# A crystal among crystals of two elements with the target maximum zone-centre phonon frequency without LO shift

To find which of 14 crystals of two elements has a maximum zone-centre phonon frequency without LO shift within 10.0 cm⁻¹ of 674.3 cm⁻¹, I calculated the candidates in turn with PET-OMat-S, using UPET 0.3.1. For each candidate, the mean nearest-neighbour distance is known from calculations done before:

```
candidate   structure  mean nearest-neighbour distance (Å)
AlAg3      Cu3Au type                               2.8938
Al3W2          I4/mmm                               2.6726
YAl3       Cu3Au type                               3.0153
TaIr5            C2/m                               2.7469
NbW4           I4/mmm                               2.7632
SiGe3            C2/m                               2.4327
ThCo2          P6/mmm                               2.5330
Ta3W            Fm-3m                               2.8408
Fe2Ni3           C2/m                               2.4834
Ni4N            P-43m                               1.7433
ZrPb        CsCl type                               3.1539
InN         rock salt                               2.3570
Li2Zn          P6/mmm                               2.6017
Al3Ag2          P-3m1                               2.6167
```

For crystals of two elements, previous results suggest that a larger mean nearest-neighbour distance tends to mean a lower maximum zone-centre phonon frequency without LO shift, and I picked candidates accordingly.

For Fe2Ni3, my first calculation, I got 283.2 cm⁻¹.

That was too low. I tried Ni4N next, with a mean nearest-neighbour distance of 1.7433 Å, which is smaller, and found 679.2 cm⁻¹.

So this one fits, and I did not need to look further.